## Matching a desired band gap among crystals of four elements

Among 11 crystals of four elements, the search looks for one whose band gap comes to 0.959 eV, give or take 0.200 eV, calculating candidates one by one with HSE06@PBE in GPAW. All values refer to crystal structures that were relaxed beforehand with PBE. The following table gives the known mean atomic mass for every candidate.

| candidate | mean atomic mass (u) |
|---|---|
| Mg2GeSnN4 (Pc) | 37.0 |
| Zn7HgSeS7 (Pm) | 60.1 |
| Ca4SnPbO8 (P2/m) | 43.9 |
| Cs2Ba2Br3Cl3 (P-4m2) | 88.7 |
| SiGeSnN4 (P2_1/m) | 39.4 |
| NbPb2BiO6 (Amm2) | 81.2 |
| Cs2GeSnI6 (P4/m) | 121.9 |
| Mg2Al3GaO8 (C2/m) | 23.4 |
| NbTl3Se2S2 (Fmm2) | 116.0 |
| AlGaBAs3 (P3m1) | 55.4 |
| RbPb2PBr2 (P-6m2) | 115.1 |

In earlier calculations on crystals of four elements, a higher mean atomic mass has mostly been accompanied by a smaller band gap, which gives the search a sensible direction.

To start with, Ca4SnPbO8 is calculated and gives 3.159 eV. The value lies above the target. A higher mean atomic mass is needed, and Cs2Ba2Br3Cl3, with 88.7 u, gives 5.193 eV. The result for Cs2Ba2Br3Cl3 moved away from the target, against the rule of thumb, so the mean atomic mass is evidently not all that counts. The search goes on. Since the value is above the target, the search moves to a crystal with a higher mean atomic mass, namely Cs2GeSnI6 (121.9 u), which gives 0.992 eV. That is within the tolerance, so this crystal is the one the search was looking for, found after three runs.